**How the biaxial strain in the (001) plane sets the volume per atom of Mn3Co2Ni (P4/mmm)**

The aim here is to find the biaxial strain in the (001) plane at which Mn3Co2Ni (P4/mmm) has a volume per atom of 11.82 Å³, to within 0.02 Å³, using PET-OMat-S in UPET. Runs can be carried out at -1.6, -0.8, 0, +0.8 and +1.6 % but not in between or beyond these settings.

Our first run is at 0 % and gives 11.91 Å³. It is well established that stretching a crystal usually gives it more volume. With the current value too high, the sensible next choice is −1.6 %, and it yields 11.73 Å³. From a linear estimate based on the last two runs, the target lies at about −0.80 %. Running at −0.8 %, the nearest available setting, yields 11.82 Å³. This meets the tolerance, and the search ends here, having taken three runs in total.